A crystal with a chosen mean nearest-neighbour distance among crystals that contain copper

The question was which of 11 crystals that contain copper comes to a mean nearest-neighbour distance of 2.692 Å, within 0.020 Å. I calculated the mean nearest-neighbour distance one candidate at a time with r2SCAN in VASP.

The mean atomic mass, which did not need calculating, is given for each candidate in the table below.

```json
[
  {"candidate": "GaCu2BiO4", "structure": "P-3m1", "mean atomic mass (u)": 59},
  {"candidate": "CoCu5S8", "structure": "R-3m", "mean atomic mass (u)": 45},
  {"candidate": "CuAu3Sn4", "structure": "P2/m", "mean atomic mass (u)": 141},
  {"candidate": "InCu5Sn2", "structure": "Pmm2", "mean atomic mass (u)": 84},
  {"candidate": "CuIrW2", "structure": "Pmm2", "mean atomic mass (u)": 156},
  {"candidate": "Lu4Cu4Se7S", "structure": "Imm2", "mean atomic mass (u)": 96},
  {"candidate": "Cu3Ag2", "structure": "R-3m", "mean atomic mass (u)": 81},
  {"candidate": "HfAlCoCu", "structure": "Pmm2", "mean atomic mass (u)": 82},
  {"candidate": "AlCuAg", "structure": "Imma", "mean atomic mass (u)": 66},
  {"candidate": "CuAu2Sn", "structure": "Heusler", "mean atomic mass (u)": 144},
  {"candidate": "CdCu2SiTe4", "structure": "Aem2", "mean atomic mass (u)": 97}
]
```

In earlier results for crystals that contain copper, the ones with a higher mean atomic mass mostly have a larger mean nearest-neighbour distance too, so I picked candidates with that in mind.

The first candidate was GaCu2BiO4, with a mean nearest-neighbour distance of 1.926 Å. That is too low, so next I took a crystal with a higher mean atomic mass: CuIrW2, whose mean atomic mass is 156 u. It gave 2.696 Å. That matches 2.692 Å, so this crystal is the one the search was after.